A minimum direct gap of 0.8 eV, within 0.1 eV, is sought among 10 crystals of space group P-4m2 that contain carbon. Candidates are calculated one after another with r2SCAN in VASP. Earlier calculations give the mean nearest-neighbour distance of each candidate. The table below lists them.

```json
[
  {"candidate": "GeSnC14", "mean nearest-neighbour distance (Å)": 1.67},
  {"candidate": "Al2CS", "mean nearest-neighbour distance (Å)": 2.07},
  {"candidate": "TiSiC2", "mean nearest-neighbour distance (Å)": 1.94},
  {"candidate": "GePbC2", "mean nearest-neighbour distance (Å)": 2.08},
  {"candidate": "MgScGaC2", "mean nearest-neighbour distance (Å)": 2.25},
  {"candidate": "SnC3", "mean nearest-neighbour distance (Å)": 1.81},
  {"candidate": "HfSnC2", "mean nearest-neighbour distance (Å)": 2.18},
  {"candidate": "Al2CO", "mean nearest-neighbour distance (Å)": 1.92},
  {"candidate": "SiC3", "mean nearest-neighbour distance (Å)": 1.69},
  {"candidate": "Si14GeC", "mean nearest-neighbour distance (Å)": 2.22}
]
```

Earlier results for crystals of space group P-4m2 that contain carbon suggest a rule. A larger mean nearest-neighbour distance mostly comes with a smaller minimum direct gap. Candidates were chosen with this in mind.

The search starts with Al2CO. The result is 1.8 eV. The result is above the target. So the next candidate has a larger mean nearest-neighbour distance: Si14GeC, at 2.22 Å. It gives 0.3 eV. A straight line through the two latest results points to a mean nearest-neighbour distance near 2.12 Å. GePbC2 has a mean nearest-neighbour distance of 2.08 Å, the closest among those left. The result is 0.5 eV. The value is too low. The search moves to a smaller mean nearest-neighbour distance. TiSiC2, with 1.94 Å, gives 0.8 eV. This crystal is therefore the one sought.